## Finding the pressure that gives Cs2BaPbCl6 (P4/mmm) a chosen volume per atom

For Cs2BaPbCl6 (P4/mmm), the volume per atom depends on pressure. Which value gives 37.7 Å³, within 0.4 Å³? MACE-MPA-0 calculations in MACE decide. We may pick from 0, 2, 4 and 6 GPa. No other setting can be run.

Run one is at 0 GPa. It yields 41.2 Å³.

We know that pressure lowers the volume per atom. The current value is too high. This points to 4 GPa as the next setting. The result is 35.6 Å³.

The linear estimate from the last two runs is 2.5 GPa. Nearest to that is 2 GPa, which gives 37.9 Å³.

That is close enough to 37.7 Å³. The search stops after three runs.